Finding a target band gap among crystals of space group I-42d

This section describes a search among 10 crystals of space group I-42d for a band gap of 3.005 eV, allowing 0.100 eV. Candidates are calculated one at a time with HLE17 in VASP 6.6.1. The geometries entering these calculations come from an earlier relaxation with HSE06.

The known values of the mean atomic mass for all candidates are collected in the table below.

| candidate | mean atomic mass (u) |
|---|---|
| ZnSiP2 | 38.85 |
| CdGeP2 | 61.75 |
| ScAgS2 | 54.24 |
| InAgS2 | 71.70 |
| GeS2 | 45.58 |
| GeO2 | 34.88 |
| SnO2 | 50.24 |
| MgSiAs2 | 50.56 |
| SiO2 | 20.03 |
| ZnSiAs2 | 60.83 |

For crystals of space group I-42d, earlier results indicate that the band gap is mostly smaller where the mean atomic mass is higher. The choice of candidates follows this trend. For ZnSiAs2, the first candidate, the calculation yields 1.332 eV. Too low. Following the rule of thumb, we move to a lower mean atomic mass and calculate SnO2 (50.24 u), which gives 3.086 eV. This crystal therefore meets the target of 3.005 eV within the tolerance, and the search ends after two runs.